Which of these 11 crystals that contain oxygen has an elastic constant C12 of 89 GPa, within 3 GPa? To find out, I calculate the elastic constant C12 for one candidate at a time with SevenNet-l3i5 in SevenNet 0.13.0. From earlier calculations, the volume per atom of each candidate is already known. Here they are:

\begin{tabular}{lrr}
\hline
candidate & structure & volume per atom (Å³) \\
\hline
Eu3In2O5F2 & I4/mmm & 15.916 \\
Ba3CdP2O & P4/mmm & 32.714 \\
Ba3TaPb2O9 & P4/mmm & 16.160 \\
AlAuO2 & R-3m & 11.186 \\
Ca3HgO4 & P4/mmm & 14.422 \\
Sr2TaFeO6 & P4/mmm & 13.082 \\
CsAlSiO4 & P6\_3 & 16.605 \\
CaLaAlO4 & I4mm & 12.325 \\
Ti2S2O & P-6m2 & 15.713 \\
Lu6AlGaO12 & R-3 & 12.688 \\
KNaTa2O6 & P4/mmm & 12.862 \\
\hline
\end{tabular}

Earlier results for crystals that contain oxygen show that those with a larger volume per atom mostly have a lower elastic constant C12, so I used that to guide the choice. The first calculation, for Lu6AlGaO12, gave 105 GPa. That is too high, so the next candidate has a larger volume per atom: Ti2S2O, with 15.713 Å³. It gave 110 GPa. The result for Ti2S2O did not follow the rule of thumb and moved away from the target. The volume per atom is clearly not the only thing that matters, so I kept going. Since the result is above the target, I moved to a larger volume per atom and took CsAlSiO4 (16.605 Å³), which gave 33 GPa. The result lies below the target. The next candidate was Eu3In2O5F2, with a smaller volume per atom of 15.916 Å³, and it gave 100 GPa. The result lies above the target. The next candidate was Ba3TaPb2O9, with a larger volume per atom of 16.160 Å³, and it gave 89 GPa. That matches the target of 89 GPa within the tolerance, so this is the crystal I was looking for. It took five runs to find it.